**Crystals that contain tantalum: selection by volume per atom**

The aim is to find, among 10 crystals that contain tantalum, one with a volume per atom of 22.216 Å³ to within 0.200 Å³. Candidates are calculated one after another using r2SCAN+D3(BJ) in GPAW 26.7.0.

The mean atomic mass is already known for every candidate and is listed below.

| candidate | structure | mean atomic mass (u) |
|---|---|---|
| TaMoS4 | P-6m2 | 68 |
| TaSe2 | R-3m | 113 |
| TaNbW2Se7S | Pm | 102 |
| TaPt2Te3Se3 | P3m1 | 132 |
| TaIrTe4 | Pmn2_1 | 147 |
| HfTaSe4 | P-3m1 | 113 |
| Ta2WMoS8 | Pmm2 | 75 |
| TaWSe3S | P3m1 | 106 |
| TaNbSb2C4 | P3m1 | 71 |
| TaPtS4 | P2/m | 84 |

For crystals that contain tantalum, earlier results indicate that the volume per atom is mostly larger where the mean atomic mass is higher. This trend guides the choice. As a starting point, TaIrTe4 is calculated, giving a volume per atom of 26.418 Å³. Since the result exceeds the target, the next candidate is TaWSe3S, with a lower mean atomic mass of 106 u. Its result is 20.593 Å³. The value is below the target. Moving to a higher mean atomic mass, the search turns to TaSe2 (113 u), which gives 22.312 Å³. With this value inside the tolerance, the search is complete after three runs.